Using PET-OMAD-S+D3(BJ) in UPET 0.3.1, we look for the biaxial strain in the (0001) plane that gives Cu3BiS3 (R-3) a density of 6.98 g/cm³, within 0.01 g/cm³. For this question the available settings are -1.6, -0.8, 0, +0.8 and +1.6 %, and the answer must be drawn from among them.

We begin at 0 % and obtain 6.87 g/cm³. It helps here to recall that stretching a crystal usually lowers its density. The value obtained so far is too low, so the next run uses -0.8 %, on the side this indicates, and yields 6.93 g/cm³. A straight line through the last two points meets the target at about -1.47 %. The nearest available setting, -1.6 %, yields 6.98 g/cm³. The target of 6.98 g/cm³ is thus met within the tolerance, and the search ends.

It is useful to see the whole sequence at once, and the table below gives each run in the order in which it was made.

| strain (%) | density (g/cm³) |
|---|---|
| 0 | 6.87 |
| -0.8 | 6.93 |
| -1.6 | 6.98 |